Our task is to find, among 12 crystals of three elements, a crystal with a band gap of 0.507 eV, within 0.100 eV. Each candidate is calculated in turn with r2SCAN+D4, using the unnamed code. Each candidate's formation energy is already available from earlier calculations, and the table below sets these values out.

| candidate | structure | formation energy (eV/atom) |
|---|---|---|
| GaIn2Sb3 | P3m1 | -0.197 |
| In3Sb2As | I-4m2 | -0.254 |
| LiAlS2 | P6_3/mmc | -1.278 |
| Cd5SeS4 | R3m | -0.830 |
| In4Sb3As | P-43m | -0.241 |
| Ga2TeS2 | I4_1md | -0.737 |
| CsS2O6 | Fd-3m | -0.738 |
| Ga2PN | P3m1 | -0.320 |
| GaIn2N3 | P3m1 | -0.255 |
| CuInS2 | P6_3/mmc | -0.575 |
| Ga3InTe4 | P3m1 | -0.414 |
| InCuSe2 | P6_3/mmc | -0.367 |

Earlier results for crystals of three elements show that those with a higher formation energy mostly have a smaller band gap, and this guides our choice among the candidates.

Our first choice is In4Sb3As, for which we obtain 0.000 eV. To raise the result, a candidate with a lower formation energy is selected: CuInS2 (-0.575 eV/atom), giving 1.277 eV. The straight line through the two most recent results reaches the target at a formation energy of about -0.374 eV/atom. Choosing the nearest remaining crystal, InCuSe2 with -0.367 eV/atom, we find 0.637 eV. A linear estimate from the last two results places the target near a formation energy of -0.325 eV/atom. Among those left, Ga2PN comes closest with -0.320 eV/atom, and the calculation gives 0.000 eV. So the search comes to an end without finding the crystal. If the guiding rule holds, its formation energy ought to lie between -0.367 eV/atom and -0.320 eV/atom, and the results gathered so far agree with that, but no candidate we have not yet tried has a formation energy in this range. The closest value we obtained was 0.637 eV, for InCuSe2.